Which of the crystals of space group P-3m1 has the wanted elastic constant C11

The aim is to find, among 9 crystals of space group P-3m1, one whose elastic constant C11 is 394.4 GPa within 10.0 GPa. Candidates are done one at a time, with PET-OMAD-S+D3(BJ) in UPET 0.3.1.

The candidates and their mean nearest-neighbour distances from earlier calculations are listed in the table.

| candidate | mean nearest-neighbour distance (Å) |
|---|---|
| BaAg2S2 | 2.6692 |
| Y3Sc2InN6 | 2.3099 |
| BaNa2S2 | 2.8330 |
| YGaIn4N6 | 2.2812 |
| Sc2Ga3InN6 | 2.1532 |
| K2BaS2 | 3.0365 |
| YSc2N3 | 2.2657 |
| LiGaSe2 | 2.5953 |
| Sc2Al3InN6 | 2.1006 |

Earlier results on crystals of space group P-3m1 give a trend. Where the mean nearest-neighbour distance is larger, the elastic constant C11 is mostly lower. The choice of candidate follows it.

The search starts with YGaIn4N6. The result is 299.1 GPa. The result lies below the target. Next is Sc2Al3InN6, with a smaller mean nearest-neighbour distance of 2.1006 Å. It gives 453.2 GPa. Joining the last two results with a straight line gives a target mean nearest-neighbour distance of about 2.1695 Å. Next is Sc2Ga3InN6, the closest left at 2.1532 Å. It gives 414.6 GPa. The result is above the target, so a crystal with a larger mean nearest-neighbour distance comes next. This is YSc2N3, with 2.2657 Å. Its result is 396.9 GPa. This is the crystal sought. The search took four runs.